**Identifying, among crystals of space group P-4m2, a crystal with a given maximum zone-centre phonon frequency without LO shift**

To find which of 10 crystals of space group P-4m2 reaches a maximum zone-centre phonon frequency without LO shift of 184 cm⁻¹ to within 20 cm⁻¹, candidates were calculated in turn using r2SCAN as implemented in VASP.

Earlier calculations give the volume per atom for each candidate, as shown below.

| candidate | volume per atom (Å³) |
|---|---|
| HfGeO4 | 10.45 |
| SiSn2Pb | 32.40 |
| ScGa5N6 | 11.93 |
| AlGaIn2P4 | 22.89 |
| CsKCdSe2 | 35.55 |
| ScIn5N6 | 15.46 |
| Al4AsP3 | 21.05 |
| HgCdSe2 | 29.29 |
| Al2Ga3InN6 | 11.70 |
| ScAl5N6 | 11.04 |

Earlier results for crystals of space group P-4m2 show that those with a larger volume per atom mostly have a lower maximum zone-centre phonon frequency without LO shift, and this trend guided the choice.

The search begins with HfGeO4, which gives 751 cm⁻¹. As the value is above the target, HgCdSe2 is chosen next for its larger volume per atom of 29.29 Å³, and it gives 178 cm⁻¹. This crystal is therefore the one that was sought, and the search ended there.